Minimum direct gap across crystals of four elements

The question is which of 8 crystals of four elements has a minimum direct gap of 1.9 eV, within 0.1 eV. I calculated the minimum direct gap for one candidate at a time, with PBE0+D3(BJ)-ATM in the unnamed plane-wave code. I took structures that had already been relaxed with PBEsol.

This table lists the known mean atomic mass of every candidate.

| candidate | structure | mean atomic mass (u) |
|---|---|---|
| V2AlGaSe8 | C2 | 69.20 |
| KMgScN2 | P-4m2 | 27.27 |
| Y2ScInN4 | Cm | 49.20 |
| ScAlGa2O6 | P1 | 30.74 |
| CaCdGeP2 | P6_3mc | 57.41 |
| Mg3HgTe3S | Pmm2 | 86.05 |
| ZrHfTi2S8 | Pm | 51.83 |
| Sr3Zr2TiO9 | Cmmm | 42.48 |

The choice was guided by earlier results for crystals of four elements. In those, a higher mean atomic mass mostly came with a smaller minimum direct gap. The first candidate is V2AlGaSe8. Its minimum direct gap comes out as 1.6 eV. This falls short. CaCdGeP2 has a lower mean atomic mass, 57.41 u, so I tried it next. It gives 1.2 eV. The rule of thumb doesn't hold for CaCdGeP2. Its result moved away from the target, so mean atomic mass is not the whole story. As the value fell short of the target, Y2ScInN4, whose mean atomic mass is lower at 49.20 u, was calculated next and gave 3.0 eV. The last two results, on a straight line, reach the target at a mean atomic mass near 54.22 u. Among the candidates left, ZrHfTi2S8 is nearest with 51.83 u. It comes out at 2.0 eV. The answer is ZrHfTi2S8, at 2.0 eV.